**In search of the right pressure: the volume per atom of SnTe (rock salt)**

At which pressure does the volume per atom of SnTe (rock salt) reach 31.35 Å³, within 0.07 Å³? Calculations with PW91 in Quantum ESPRESSO are used to answer this question. Calculations are available only at the following settings: 0, 0.5, 1, 1.5 and 2 GPa.

The search begins at 1 GPa, where the result is 31.93 Å³.

It is well established that pressure lowers the volume per atom. As the current result was too high, the setting 2 GPa was the sensible next choice, and it returned 31.34 Å³. The result falls within the tolerance, which concludes the search.